**Searching crystals of space group Pna2_1 for one with the wanted formation energy**

Here is the search for a formation energy of -3.16 eV/atom, within 0.09 eV/atom, among 10 crystals of space group Pna2_1. The formation energy was calculated for one candidate at a time, with MACE-MPA-0 in MACE. Here are the mean nearest-neighbour distances of the candidates, as known from previous calculations:

| candidate | mean nearest-neighbour distance (Å) |
|---|---|
| CdTiO3 | 1.9660 |
| RbAlO2 | 2.0639 |
| Al2O3 | 1.8144 |
| MgSiAs2 | 2.4435 |
| MgSiN2 | 1.8370 |
| ScAlN2 | 1.9454 |
| MgSiP2 | 2.3242 |
| ZnSiN2 | 1.8331 |
| AlCuO2 | 1.8621 |
| InAlN2 | 1.9671 |

Within crystals of space group Pna2_1, earlier results point to a higher formation energy for those with a larger mean nearest-neighbour distance in most cases, so I used that as a guide.

I started with MgSiP2, which came out at -0.44 eV/atom.

With the result too high, I turned to Al2O3, which has a smaller mean nearest-neighbour distance (1.8144 Å), and obtained -3.15 eV/atom.

This crystal fits the target, so no further candidates needed checking.